Using PBEsol in GPAW 26.7.0, I searched for the number of layers at which HfSeS (P3m1) has a band gap of 0.52 eV, within 0.01 eV. The structures used here were relaxed beforehand with PBE+D3(BJ). The answer has to come from runs at 1, 2, 3 and 4 layers, as I cannot run at any other setting.

A first calculation at 1 layer gives 0.65 eV.

My first run used a setting at one end of the range, and its value came out too high. That leaves only the settings on one side, so I ran 3 layers next. It gives 0.52 eV.

That result lies close enough to the target of 0.52 eV, and the search stops after two runs.